At which biaxial strain in the (10-10) plane does the minimum direct gap of GaN (wurtzite) come to 2.90 eV, within 0.04 eV? HSE06 calculations in VASP were used to find out. Before these calculations, all structures were relaxed with r2SCAN. The calculations could be set up at -2, -1, 0, +1 and +2 % and at no other settings.

Run one was done at 0 % and gave 3.19 eV. The first value was above the target. A probe at −1 % was made next and yielded 3.28 eV. Reversing direction after the wrong step, a run at +1 % yielded 3.01 eV. A straight line through the last two runs reached the target at about +1.8 %. The nearest available setting was +2 %, which gave 2.83 eV. Between the neighbouring settings +1 % and +2 % the result crossed 2.90 eV, but no available setting came within the tolerance. The best result was 2.83 eV, from +2 %. A linear estimate placed the crossing near +1.6 %.